Among 13 crystals that contain gallium, one with a mean nearest-neighbour distance of 2.51 Å, within 0.02 Å, was searched for by calculating candidates one by one with PBEsol in SIESTA. The table below lists the known mean atomic mass of each candidate.

```
candidate           mean atomic mass (u)
GaAs (zinc blende)                 72.32
Ga3SbAs2 (I-4m2)                   80.13
GaInSbP (Pmm2)                     84.32
Ga3AlN4 (P-43m)                    36.52
GaBN2 (R3m)                        27.14
Al7GaNi4 (R3m)                     41.11
Ga2InSbN2 (Imm2)                   67.34
LuGaO3 (R3c)                       58.54
YGa4InN6 (P3m1)                    47.22
Ga2SbP (P-4m2)                     73.05
Ga3AlAs4 (P-43m)                   66.98
ScGaO3 (R3m)                       32.54
ZnGa2GeO6 (I4/m)                   37.34
```

For crystals that contain gallium, earlier results indicate that the mean nearest-neighbour distance is mostly larger where the mean atomic mass is higher. This served as a guide in the search.

1. We began with GaInSbP, whose mean nearest-neighbour distance comes out as 2.54 Å.
2. Next, Ga2SbP was chosen for its lower mean atomic mass of 73.05 u, since the previous value was too high. It yields 2.48 Å.
3. Assuming a linear relation between the last two points, the target corresponds to a mean atomic mass of roughly 78.68 u. Among the candidates left, Ga3SbAs2 is closest at 80.13 u, and it yields 2.51 Å.

The search among crystals stopped here, with the sought crystal identified after three runs.